Candidate search for a specified minimum direct gap among crystals of three elements

Among 11 crystals of three elements, a crystal with a minimum direct gap of 1.3 eV, within 0.2 eV, was sought. Candidates were calculated one after another using AM05 in Quantum ESPRESSO. All structures used here had been relaxed beforehand with LDA. For each candidate, the mean atomic mass was known beforehand:

| candidate | mean atomic mass (u) |
|---|---|
| Rb2PdTe2 (Immm) | 107 |
| Zn5HgSe6 (P3m1) | 83 |
| MgMoN2 (P6_3/mmc) | 37 |
| B6Sb5P (P3m1) | 59 |
| HfSi2O6 (C222) | 37 |
| MgZnO2 (R-3m) | 30 |
| AgInTe2 (I-42d) | 119 |
| Si2GeO6 (C222) | 25 |
| Zn5HgS6 (P3m1) | 60 |
| NaIO4 (I4_1/a) | 36 |
| Na3PS4 (P-42_1c) | 29 |

Among crystals of three elements, a higher mean atomic mass had mostly gone with a smaller minimum direct gap in earlier results, and the choice was guided by this.

AgInTe2 was calculated first and gave 0.2 eV. The value was too low. The search moved to a lower mean atomic mass with Rb2PdTe2 (107 u), which gave 1.3 eV. The tolerance was met with this crystal, and the search ended.